## Finding the biaxial strain in the (001) plane at which TiO2 (I4_1/amd) has the desired maximum zone-centre phonon frequency without LO shift

For TiO2 (I4_1/amd), the biaxial strain in the (001) plane is sought at which the maximum zone-centre phonon frequency without LO shift equals 679 cm⁻¹ to within 5 cm⁻¹. The calculations use PBEsol+D3(BJ) in the unnamed code. Calculations are possible at -2, -1, 0, +1 and +2 % and at no other settings.

The first run, at 0 %, gives 629 cm⁻¹. The value is too low, but a single run does not indicate the direction. A second run at +1 % gives 605 cm⁻¹. A linear estimate through the two latest runs gives about -2.1 %. The run at the nearest setting, -2 %, yields 676 cm⁻¹. This value meets the tolerance, and no further runs are needed.

A summary of the runs, in the sequence in which they were made, is given below.

```
strain (%)	max. phonon at Γ, no LO shift (cm⁻¹)
0	629
1	605
-2	676
```